### Tuning the pressure of HfO2 (fluorite) by volume per atom

This search varies the volume per atom for HfO2 (fluorite). The target is a pressure of -14.4 GPa, give or take 1.0 GPa. The calculations use PBE+D4 in the unnamed code. The settings available for runs are 10.26, 10.557, 10.855, 10.893, 11.449, 11.598 and 11.747 Å³, and no others.

First run: at 10.26 Å³, the value is 17.1 GPa.

The current value is too high. The next setting follows from physics, because a smaller volume means a higher pressure. We choose 10.893 Å³. It yields 0.0 GPa.

A straight line through the last two runs reaches the target at about 11.426 Å³. The nearest available setting is 11.449 Å³. It gives -11.4 GPa.

A straight line through the two latest points suggests 11.595 Å³. Running at 11.598 Å³, as close as the settings allow, gives -13.8 GPa.

The tolerance is met, so the search ends. It took four runs in total.